Question: at which strain along [100] under uniaxial stress does the transverse strain of ZrHfO4 (Pmmn) reach 0.378 %, within 0.030 %? Answered by calculations with PBE in VASP 6.6.1. Only the following settings are open for runs: -1, -0.5, +0.5 and +1 %.

The first calculation, at +0.5 %, yields -0.171 %.
The value is too low. A crystal that is stretched in one direction usually shrinks across it, so the search moves to -1 %, which gives 0.360 %.
The target was 0.378 %, and this result is within tolerance. Done.